Setting the volume per atom of Pt (fcc) with the biaxial strain in the (110) plane: a worked example

We want the volume per atom of Pt (fcc) to equal 15.11 Å³, within 0.01 Å³. The setting we vary is the biaxial strain in the (110) plane. Each run is a PET-OMAD-S calculation in UPET 0.3.1. Only the following settings can be chosen for a run: -0.5, 0, +0.5 and +1 %.

The first run is at 0 %. It gives 15.00 Å³.

The current value is too low. Here the physics helps, since stretching a crystal usually gives it more volume. The next setting is therefore +1 %. It gives 15.11 Å³. This value lies within the tolerance. The search ends after two runs.